Here is how I looked for the pressure that brings the lattice parameter c of Si5Ge (Pmma) to 5.397 Å, within 0.004 Å. All runs used r2SCAN in GPAW 26.7.0. Keep in mind that the calculations can only be done at 0, 1.5, 3 and 4.5 GPa.

First I tried 0 GPa and got 5.479 Å. With the current value too high, and given that pressure usually shortens the lattice parameters, the sensible next step was 1.5 GPa. It produced 5.450 Å. Going by a straight line through the last two points, about 4.2 GPa should hit the target. The nearest setting, 4.5 GPa, gave 5.398 Å. Since that falls inside the tolerance, no further runs were needed. In total it took three runs.

I have put every run mentioned above into the table below, listed in the order they were carried out.

| pressure (GPa) | c (Å) |
|---|---|
| 0 | 5.479 |
| 1.5 | 5.450 |
| 4.5 | 5.398 |